### Selection among films with (110) faces by maximum atomic spin moment

The task is to find, among 13 films with (110) faces, one with a maximum atomic spin moment of 3.3 μB ± 0.1 μB. The candidates are calculated one after another with PBE in FLEUR. Earlier calculations have already determined the density of states near the Fermi level of each candidate. These values are listed here.

```
candidate	crystal structure	film	DOS within 0.2 eV of the Fermi level (states/eV per atom)
TiTa(110)	–	9 Å, Ti at the surface	1.7
FeRh(110)	CsCl type	6.4 Å	0.8
CoPt(110)	P4/mmm	9.5 Å	1.4
Ni(110)	fcc	11.2 Å	1.8
Mn2RuSi(110)	F-43m	4.1 Å	0.7
Li3Mn2Ag5(110)	–	11 Å, Mn at the surface	0.5
FeCoNi2(110)	Pmm2	8.1 Å	1.1
AlFe3(110)	Fm-3m	8.1 Å	1.0
CoRu2Sn(110)	Heusler	8.8 Å	1.6
VCo2Sn(110)	Heusler	4.3 Å	1.3
Fe2CoAu(110)	Pmmm	6.5 Å	1.0
Al3Ni5W2(110)	–	10 Å, W at the surface	0.9
Fe3Co(110)	Fm-3m	8.0 Å	0.8
```

For films with (110) faces, earlier results suggest that a higher density of states near the Fermi level usually comes with a smaller maximum atomic spin moment, so the choice follows that trend.

First, Li3Mn2Ag5(110) is calculated, with a maximum atomic spin moment of 4.1 μB. The value is too high. Moving to a higher density of states near the Fermi level, we calculate FeRh(110), whose density of states near the Fermi level is 0.8 states/eV per atom, and obtain 3.3 μB. This crystal is the one sought, and the search ends.